# In search of the right biaxial strain in the (001) plane: the mean nearest-neighbour distance of FeAs (Pnma)

At which biaxial strain in the (001) plane does the mean nearest-neighbour distance of FeAs (Pnma) reach 2.316 Å, within 0.001 Å? Calculations with MACE-MPA-0 in MACE are used to answer this question. Within this study, a crystal can be computed at -1.6, -0.8, 0, +0.8 and +1.6 % only.

The first run, at 0 %, gives 2.313 Å. It is well established that stretching a crystal usually moves its atoms apart. As the current result was too low, the setting +1.6 % was the sensible next choice, and it returned 2.318 Å. A straight line through the last two runs reaches the target at about +0.96 %. The nearest available setting is +0.8 %, which gives 2.316 Å. The value is acceptably close to 2.316 Å, and no further runs are required.